**Adjusting biaxial strain in the (100) plane to reach a specified minimum direct gap in CdBiS2Cl (Pnma)**

Target: a minimum direct gap of 1.95 eV (tolerance 0.01 eV) for CdBiS2Cl (Pnma), to be reached by adjusting the biaxial strain in the (100) plane. Method PBEsol, code GPAW. Runs are possible at -3, -2, -1 and 0 % only.

At -3 %, the result is 2.05 eV.

Too high at the extreme setting, so the next run moves inward. At -1 % the result is 1.95 eV. This matches the target within tolerance. Two runs in total.